The task is to find, among 11 crystals of space group R3, one with a band gap of 6.8 eV, within 0.2 eV. Candidates are calculated one after another with HSE06 in VASP 6.6.1. The crystal structures used here had been relaxed beforehand with PBEsol. For all candidates, the mean atomic mass is known in advance:

\begin{tabular}{lr}
\hline
candidate & mean atomic mass (u) \\
\hline
Na2TaNbO6 & 42 \\
NaLiTaNbS6 & 50 \\
YAl3O6 & 27 \\
YScAl2O6 & 28 \\
HfCdCuSnO6 & 57 \\
Na2TiMoO6 & 29 \\
GaFe3O6 & 33 \\
Na2HfMoO6 & 42 \\
LuAlGa2O6 & 44 \\
Al3InO6 & 29 \\
Na2ZrMoO6 & 33 \\
\hline
\end{tabular}

We can use a trend from earlier results for crystals of space group R3: those with a higher mean atomic mass mostly show a smaller band gap.

1. LuAlGa2O6 is the first candidate. Its result is 5.0 eV.
2. Because the last result is too low, the next choice is GaFe3O6, a crystal with a lower mean atomic mass (33 u). It gives 3.3 eV.
3. With GaFe3O6, the result moved the wrong way. The rule of thumb is only a rough guide, and the mean atomic mass is not all that matters. We carry on. Since the result is below the target, the next candidate should have a lower mean atomic mass. We choose YScAl2O6 (28 u), which gives 6.7 eV.

This crystal meets the target within the tolerance, and no further candidates need to be checked.